At which share of Sb replaced by As does the lattice parameter c of Li3Sb (P6_3/mmc) reach 8.09 Å, within 0.02 Å? This is answered here by calculations with AM05 in VASP. Calculations are available only at the following settings: 0, 33.3, 50, 83.3 and 100 %.

Run one is made at 50 %. It gives 8.06 Å. Since the result is too low and a single run gives no direction, the next calculation is at 33.3 %. The result is 8.14 Å. No available setting meets the target. Of the neighbouring settings 33.3 % and 50 %, whose results bracket 8.09 Å, neither is close enough, and 50 % comes nearest with 8.06 Å. Linear interpolation between them puts the target at about 44 %.